Calculations with HSE06 in VASP were used to determine the share of Ga replaced by Tl at which the maximum gap near the Fermi level of GaCuSe2 (I-42d) reaches 1.371 eV, within 0.030 eV. Prior to these calculations, all structures were relaxed with r2SCAN. No settings other than 0, 6.25, 10 and 25 % were considered in the calculations.

At 25 %, the first run yields 0.825 eV.

A value that was too low was obtained in the first run, which used one of the two extreme settings. The remaining candidates all lay on one side, and 6.25 % was taken next. The result was 1.230 eV.

The last step went the right way but not far enough, so 0 %, further on, is taken next. It gives 1.370 eV.

The target 1.371 eV is thereby reached within the tolerance, and no further runs were made.